Finding the pressure at which the mean nearest-neighbour distance of ZnSiN2 (R3m) is 1.772 Å, within 0.001 Å, took several PBE+D3(BJ) calculations in Quantum ESPRESSO 7.5, which I describe below. Runs are possible only at 0, 3, 6 and 9 GPa, so that is the set of settings to choose from.

At 6 GPa, the first calculation came out at 1.765 Å.

The value so far was too low, and since pressure usually brings the atoms closer together, the next setting had to lie on the side that corrects this. I chose 0 GPa, which gave 1.778 Å.

The last two runs, joined by a straight line, point to about 2.8 GPa. I ran the nearest setting available, 3 GPa, which came out at 1.772 Å.

Since this lies within the tolerance, the search was complete after three runs.